Which of 12 crystals of space group Fd-3m that contain germanium has a volume per atom of 16.4 Å³, within 0.2 Å³? To answer this, PBE calculations in VASP 6.6.1 were run for one candidate at a time.

The mean atomic mass of each candidate was already known and is listed below.

| candidate | mean atomic mass (u) |
|---|---|
| Hf3Co2Ge | 121 |
| Ge2Bi2O7 | 61 |
| Zn6Ni7Ge2 | 63 |
| Al3Ni2Ge | 45 |
| Ga6Co7Ge2 | 65 |
| Ga2Ge2O7 | 36 |
| Co2Pd3GeSb | 90 |
| Ta2Ge2O7 | 56 |
| Ge2C | 52 |
| Ni2Hg3Ge | 132 |
| Zn6Cr7Ge2 | 60 |
| Lu2Ge2O7 | 55 |

Earlier results for crystals of space group Fd-3m that contain germanium showed that those with a higher mean atomic mass mostly had a larger volume per atom. This trend guided the choice of candidates.

The first candidate was Ga6Co7Ge2, with a calculated volume per atom of 12.6 Å³.

Below target, so the search moved to a higher mean atomic mass: Ni2Hg3Ge (132 u) gave 17.0 Å³.

The last two results, joined by a straight line, pointed to a mean atomic mass of about 123 u. Among the remaining crystals, Hf3Co2Ge was closest at 121 u, giving 16.4 Å³.

This was the crystal sought, and the search for 16.4 Å³ ended after three runs.